The aim is to find the pressure that brings the density of CoPd3Si2Ge2 (Pm) to 8.52 g/cm³ within 0.02 g/cm³, using PBEsol calculations performed in GPAW 26.7.0. The available runs are restricted to the settings 0, 3, 6 and 9 GPa.

Starting at 0 GPa, the calculation returns 8.36 g/cm³.
The last value was too low. Because pressure raises the density, the search continued at 6 GPa, where the value is 8.64 g/cm³.
A straight line through the last two runs reaches the target at about 3.4 GPa. The nearest available setting is 3 GPa, which gives 8.51 g/cm³.
The result agrees with the target of 8.52 g/cm³ within the tolerance, so no further run is needed.